The aim was a volume per atom of 34.949 Å³ for CdSnSb2 (P3m1), within 0.030 Å³, by adjusting the strain along [0001] under uniaxial stress. All runs were PBEsol calculations in VASP. Bear in mind that the only settings available for runs are 0, +1, +2 and +3 %.

Starting at 0 %, I obtained 34.405 Å³. So far the value had come out too low. As stretching a crystal usually gives it more volume, the sensible next step was +2 %, and that run gave 34.753 Å³. A straight line through the last two runs reaches the target at about +3.1 %. The nearest available setting is +3 %, which gave 34.930 Å³. That falls within the tolerance, so no further runs were needed.

All the runs are set out below in chronological order.

```
strain (%)	volume per atom (Å³)
0	34.405
2	34.753
3	34.930
```